Adjusting the biaxial strain in the (001) plane to reach a wanted minimum direct gap in ScAlN2 (P-4m2)

We want the biaxial strain in the (001) plane at which ScAlN2 (P-4m2) has a minimum direct gap of 2.928 eV. A deviation of up to 0.006 eV is acceptable. The calculations use PBEsol in FLEUR. Only the settings -2.4, -1.6, -0.8 and 0 % are available for the calculations.

Step 1: run at 0 %. The value is 2.854 eV. A first result below the target at the outermost setting leaves only one direction open. The search therefore turns to -0.8 % and finds 2.889 eV. A straight line through the last two runs reaches the target at about -1.69 %. The nearest available setting is -1.6 %. It gives 2.930 eV. This is within the tolerance. The search ends here.